## Solution: choosing one of the crystals that contain silicon by its minimum direct gap

I search 10 crystals that contain silicon for a minimum direct gap of 2.93 eV, allowing 0.20 eV. One candidate at a time, I compute the minimum direct gap with WC in PySCF. I did not relax the structures again, as this had been done beforehand with PBEsol. I use the known mean atomic mass of the candidates, given in the following table.

| candidate | mean atomic mass (u) |
|---|---|
| SiC (P6_3mc) | 20.05 |
| Hf2Si3C5 (P3m1) | 50.13 |
| VCoSi (half-Heusler) | 45.99 |
| Si3Ge (P3m1) | 39.22 |
| Si2GeO6 (C222) | 24.98 |
| SiO2 (P3_221) | 20.03 |
| Cr2WSi6 (C222) | 50.70 |
| ZrPdSi (half-Heusler) | 75.24 |
| SiO2 (P4_12_12) | 20.03 |
| SiC (P3m1) | 20.05 |

In earlier results for crystals that contain silicon, the minimum direct gap is mostly smaller when the mean atomic mass is higher. This tells me which candidate to try. I start with Hf2Si3C5, whose minimum direct gap comes out as 1.29 eV. To bring the value up I need a lower mean atomic mass, so I calculate Si3Ge (39.22 u) and find 0.63 eV. With Si3Ge I went further from the target, contrary to the rule of thumb. The mean atomic mass alone does not decide the matter, and I go on. Since that falls short, I pick SiC (P6_3mc), with the lower mean atomic mass of 20.05 u. Its result is 3.09 eV. With this I have found the crystal for the target of 2.93 eV after three runs.